We search 11 indium-doped crystals that contain cadmium for one with a change in volume per atom of 0.316 %, within 0.040 %, and calculate each candidate in turn with PET-MAD-S 1.6 in UPET 0.3.1.

Previous calculations supply the distance to the site's neighbours for all candidates. We list them here.

```
candidate   crystal structure                                                                defect  mean distance to neighbours (Å)
Li2CdAu               Heusler                                            In-doped, cell of 32 atoms                             2.76
CdSnO3                    R-3                                            In-doped, cell of 40 atoms                             2.23
Zn2CdO3                  P3m1                                            In-doped, cell of 36 atoms                             2.06
CdSe                rock salt                                            In-doped, cell of 54 atoms                             2.80
Mg2Cd3Te5                 R3m                                            In-doped, cell of 30 atoms                             2.85
ZnCdHgTe3                P3m1  In-doped, −2.4% biaxial strain in the (0001) plane, cell of 24 atoms                             2.79
Cd6Te2SeS3               P3m1                                            In-doped, cell of 36 atoms                             2.63
CdS                  wurtzite                                            In-doped, cell of 36 atoms                             2.50
Cd                        hcp                                            In-doped, cell of 36 atoms                             3.20
Cd2Hg2SeS3                R3m                                            In-doped, cell of 32 atoms                             2.55
Cd2TeSe                   R3m                                            In-doped, cell of 28 atoms                             2.75
```

Earlier results for indium-doped crystals that contain cadmium show that those with a larger distance to the site's neighbours mostly have a larger change in volume per atom. We use this to guide the choice.

We start with In-doped CdSnO3, which gives -0.507 %. Since the value is too low, we try In-doped Mg2Cd3Te5, which has a larger distance to the site's neighbours (2.85 Å). It gives 0.881 %. Fitting a straight line to the last two results gives about 2.60 Å for the distance to the site's neighbours. The closest candidate left is In-doped Cd6Te2SeS3 (2.63 Å), which yields 0.088 %. From the last two points, a straight line gave about 2.69 Å for the distance to the site's neighbours at the target. In-doped Cd2TeSe, with 2.75 Å, was nearest among those left and gave 0.355 %. The search therefore ends with this crystal as the one we are looking for.